This search looks for the biaxial strain in the (001) plane that gives Li2TaNbO6 (C2) a density of 5.18 g/cm³, within 0.02 g/cm³. All runs use SevenNet-0 in SevenNet. The available settings are -1.5, -0.75, 0, +0.75 and +1.5 %. No others can be run.

At 0 %, the first calculation gives 5.11 g/cm³.
Stretching a crystal usually lowers its density. The value so far is too low. So −1.5 % is tried next. It gives 5.27 g/cm³.
By a straight line through the last two results, the target lies near −0.66 %. −0.75 % is the closest setting available. It yields 5.19 g/cm³.
This is within the tolerance. The search ends here.

Below is the full list of runs, kept in the order they were made.

```
strain (%),density (g/cm³)
0,5.11
-1.5,5.27
-0.75,5.19
```